Goal for TaCo6Mo (P-6m2): find the biaxial strain in the (0001) plane at which its mean nearest-neighbour distance reaches 2.4402 Å, within 0.0020 Å. We calculate this with PBEsol in the unnamed code. The available settings are limited to -2.25, -1.5, -0.75 and 0 %, and the answer must be sought among these.

Run 1 at 0 % gives 2.4543 Å. The value so far is too high. Since stretching a crystal usually moves its atoms apart, the next run uses -1.5 %, which gives 2.4230 Å.

Going by a linear estimate, about -0.68 %. The nearest setting is -0.75 %, giving 2.4391 Å. This falls within the tolerance of the target, and the search ends after three runs.

The table below collects the runs above, oldest first.

| strain (%) | mean nearest-neighbour distance (Å) |
|---|---|
| 0 | 2.4543 |
| -1.5 | 2.4230 |
| -0.75 | 2.4391 |